Finding the strain along [100] under uniaxial stress at which Zr8CN7 (C2/m) reaches a target volume per atom

The strain along [100] under uniaxial stress is sought at which the volume per atom of Zr8CN7 (C2/m) reaches 12.246 Å³, within 0.010 Å³. This is answered by calculations with PBE in the unnamed plane-wave code. Runs are possible only at 0, +1.2, +2.4 and +3.6 %.

First, +1.2 % is tried. It gives 12.315 Å³.
0 % is chosen next. The reason is that the current value is too high and stretching a crystal usually gives it more volume. The run at 0 % gives 12.246 Å³.
The tolerance is met, so no further runs are needed.